Which of 12 crystals that contain zirconium has a volume per atom of 15.417 Å³, within 0.400 Å³? We answer this one candidate at a time. Each calculation uses LDA in Quantum ESPRESSO 7.5. For every candidate, the mean atomic mass is already known. It is listed below.

```
candidate    structure  mean atomic mass (u)
Zr2Ti3N5          R-3m                 39.61
Zr5SiSb3      P6_3/mcm                 94.39
ZrHfSiC         P4/mmm                 77.45
ZrTiN2           P-6m2                 41.78
ZrCo6Si2Ge4      P-6m2                 60.89
ZrMoS4           P-6m2                 52.57
ZrReB4           P-6m2                 53.45
ZrPbS3            Pnma                 78.92
ZrSi2C3           P3m1                 30.57
ZrP          rock salt                 61.10
ZrHfNi2Sn2       P-4m2                104.09
Zr2Ru2AsP          P-6                 81.75
```

Among crystals that contain zirconium, a higher mean atomic mass mostly goes with a larger volume per atom. Earlier results show this. We use it to pick the next candidate.

The search begins with Zr5SiSb3. It gives 19.922 Å³.

This is too high. So a crystal with a lower mean atomic mass comes next. That is ZrHfSiC, with a mean atomic mass of 77.45 u. It gives 15.325 Å³.

This crystal meets the target of 15.417 Å³. The search stops here.